The question is at which biaxial strain in the (001) plane the volume per atom of ZrMo2 (cubic Laves) reaches 18.013 Å³, within 0.040 Å³. I answered it with calculations using PBE in VASP. Runs were only possible at -2.4, -1.2, 0, +1.2 and +2.4 %, so the answer is limited to those points.

At 0 %, the first calculation comes out at 18.341 Å³. The value so far is too high. Since stretching a crystal usually gives it more volume, the next setting to try is −2.4 %, which gave 17.996 Å³. With 17.996 Å³, the run at −2.4 % meets the target, and the search ends after two runs. Exactly 18.013 Å³ would fall at about −2.28 %, interpolated between the runs.